Task: pick out, from 10 films that contain magnesium, one with an electron affinity of 2.5 eV (within 0.1 eV). The electron affinity comes from HSE06@PBE runs in GPAW, one crystal per run. The structures were relaxed beforehand with PBE.

Below is the band gap for each candidate. These values come from earlier calculations.

```
candidate          crystal structure                    film  band gap (eV)
MgCd2Te3(11-20)                 P3m1                   7.0 Å            2.4
MgSnP2(110)                    I-42d                   4.2 Å            2.2
MgCdSe2(11-20)                  P3m1                   8.6 Å            2.9
Mg3Si3Se2O7(001)                   –  7 Å, Se at the surface            2.0
MgZnSe2(11-20)                   R3m                   6.2 Å            3.2
Mg2ZnO3(010)                    C2/m                   9.1 Å            3.1
Mg2AsI(11-20)                    R3m                   8.9 Å            2.0
Mg3Te2Se(10-10)               P6_3mc                   3.9 Å            3.4
MgO(110)                 zinc blende                   6.5 Å            4.4
Mg6Te2SeS3(10-10)               P31m                  12.8 Å            3.3
```

We use a rule from earlier results for films that contain magnesium. A larger band gap usually comes with a smaller electron affinity. This guides the choice.

Our first choice is MgSnP2(110). The calculation gives 3.9 eV.

This is above the target. Next comes MgO(110), whose band gap is larger: 4.4 eV. It gives 2.5 eV.

So this crystal is the one sought. We stop here.